Which strain along [110] under uniaxial stress gives In (I4/mmm) a mean nearest-neighbour distance of 3.1751 Å, within 0.0020 Å? To find out, we ran PBEsol calculations in GPAW 26.7.0 at several settings. The calculations are restricted to the following settings: -0.8, 0, +0.8 and +1.6 %.

The first run, at 0 %, gives 3.1716 Å. Because stretching a crystal usually moves its atoms apart, a result that is too low tells us which side of the range to try next. We therefore choose +0.8 % and obtain 3.1806 Å. Between 0 % and +0.8 % the result passes the target of 3.1751 Å, but neither of these neighbouring settings lands within the tolerance. The best available result is 3.1716 Å, from 0 %. Linear interpolation places the target at roughly +0.31 %.